Find which of 15 crystals that contain magnesium has a maximum zone-centre phonon frequency without LO shift within 30.0 cm⁻¹ of 175.9 cm⁻¹. Each candidate is calculated in turn, using MACE-MPA-0 in MACE 0.3.16.

The following table lists the volume per atom for each candidate, taken from earlier calculations.

```
candidate           volume per atom (Å³)
NaMg (Pmmn)                        28.00
Sr2MgBiO6 (Fm-3m)                  14.37
MgBe3Te2S2 (R3m)                   21.11
MgGa2Sb2 (R-3m)                    27.08
Mg2Pb3SeS4 (R3m)                   23.96
SrMgNb2O6 (P4/mmm)                 13.23
MgCd2O3 (P-3m1)                    12.26
Lu2MgO4 (I4/mmm)                   11.54
MgTi4ZnS8 (F-43m)                  19.13
MgGeBiN (P3m1)                     22.60
MgCO3 (R-3c)                        9.66
MgV4Mn3O12 (Im-3)                  10.49
Mg4TiSnO8 (F-43m)                  11.25
MgSe (zinc blende)                 27.09
Eu2MgO3 (Immm)                     14.27
```

For crystals that contain magnesium, earlier results show the maximum zone-centre phonon frequency without LO shift is mostly lower where the volume per atom is larger. That points the way.

Starting with SrMgNb2O6, the calculated maximum zone-centre phonon frequency without LO shift is 709.3 cm⁻¹. Too high, so Mg2Pb3SeS4 is tried next, with its larger volume per atom of 23.96 Å³. Result: 287.9 cm⁻¹. A straight line through the last two results puts the target at a volume per atom of about 26.81 Å³. Of those left, MgGa2Sb2 is nearest (27.08 Å³) and gives 192.1 cm⁻¹. That matches the target within the tolerance, and the search is complete after three runs.